### Tuning the lattice parameter c of ZnS (rock salt) through the share of S replaced by Se

The lattice parameter c of ZnS (rock salt) is to be brought to 5.2692 Å, within 0.0100 Å, by choice of the share of S replaced by Se. Runs at several settings are calculated with PBEsol in the unnamed plane-wave code. Only the settings 0, 16.7, 50, 83.3 and 100 % can be used for the runs.

The first run is made at 50 %, and 5.1360 Å is obtained. This is too low, and with one run it is not yet known which way to go. A second run is made at 0 %, giving 5.0193 Å.

The direction was wrong, so the other side is tried at 100 %. This yields 5.2691 Å. With this, the target of 5.2692 Å is met within the tolerance, and the search is ended.

The table below lists every run described above, in the order in which it was performed.

| share replaced (%) | c (Å) |
|---|---|
| 50 | 5.1360 |
| 0 | 5.0193 |
| 100 | 5.2691 |